A hunt through crystals of space group P-1 for a given Debye temperature

We look among 12 crystals of space group P-1 for a Debye temperature of 414 K, within 8 K. The Debye temperature is computed for a single candidate at a time, using SevenNet-0 in SevenNet 0.13.0.

The volume per atom of every candidate is already known from earlier calculations. Here they are.

| candidate | volume per atom (Å³) |
|---|---|
| Ta2NbMoO8 | 12.387 |
| Cs3Mg3Br5Cl4 | 31.525 |
| Sr5Sb2PO12 | 13.822 |
| LaLuTa2O8 | 13.022 |
| Mg4Zn2CoNiF16 | 11.662 |
| HfSi2GeO8 | 9.517 |
| La2C2BrN4Cl | 16.762 |
| Y4TiNi3O12 | 11.264 |
| Sr4HfNb3O12 | 13.636 |
| HfTiTaNbO8 | 12.047 |
| Sr5P3O12 | 13.043 |
| NbMo3 | 16.482 |

Earlier results give a useful hint, at least for crystals of space group P-1. The volumes per atom and Debye temperatures mostly move in opposite directions. So a candidate with a larger volume per atom likely has a lower Debye temperature. For HfTiTaNbO8, the first candidate, the Debye temperature is 439 K. The result is above the target. We turn to a crystal with a larger volume per atom: LaLuTa2O8, at 13.022 Å³. Its result is 360 K. To bring the value up, we need a smaller volume per atom. Ta2NbMoO8 has 12.387 Å³ and gives 415 K. This crystal is the one that was sought, and the search stops.